We seek, among 8 films that contain palladium, a crystal whose net spin moment per atom is 1.3 μB to within 0.1 μB. Each candidate is calculated in turn using LDA in SIESTA. The table lists the density of states near the Fermi level of every candidate, taken from earlier calculations.

| candidate | crystal structure | film | DOS within 0.2 eV of the Fermi level (states/eV per atom) |
|---|---|---|---|
| Fe2PdPt(110) | Pmmm | 4.3 Å | 0.9 |
| NiPd(11-20) | R-3m | 4.0 Å | 1.9 |
| FeNiPd(010) | Imm2 | 8.8 Å | 1.1 |
| CoNiPd2(110) | Pmmm | 8.5 Å | 1.4 |
| Co3Pd2(0001) | – | 10 Å, Pd at the surface | 1.1 |
| CoNi2Pd3(100) | C2/m | 6.4 Å | 1.4 |
| Ni3PdPt(100) | – | 8 Å, Pd at the surface | 1.6 |
| MnPdGe(10-10) | P-62m | 10.0 Å | 0.5 |

Among films that contain palladium, a higher density of states near the Fermi level mostly goes with a smaller net spin moment per atom, according to earlier results. The search uses this rule.

The first candidate is CoNi2Pd3(100). Its net spin moment per atom comes out as 0.7 μB.

This is too low, so a crystal with a lower density of states near the Fermi level is tried next: Fe2PdPt(110), whose density of states near the Fermi level is 0.9 states/eV per atom. It gives 1.7 μB.

The value exceeds the target, so the choice moves to a higher density of states near the Fermi level. FeNiPd(010) (1.1 states/eV per atom) gives 1.3 μB.

This is the required crystal. The search took three runs.